## Sc3In2N5 (I4/mmm): tuning the volume per atom through the strain along [001] under uniaxial stress

The question is this. At which strain along [001] under uniaxial stress does the volume per atom of Sc3In2N5 (I4/mmm) reach 12.31 Å³, within 0.01 Å³? Calculations with PBE in VASP will answer it. Only the settings 0, +0.75, +1.5 and +2.25 % can be computed. Values between them are not available.

A first calculation at 0 % yields 12.18 Å³.
So far the result is too low. It is known that stretching a crystal usually gives it more volume. The search therefore moves to +0.75 %. The value there is 12.22 Å³.
A straight line through the last two runs reaches the target at about +2.44 %. The nearest available setting is +2.25 %. It gives 12.31 Å³.
That value falls within the tolerance, and the search stops here.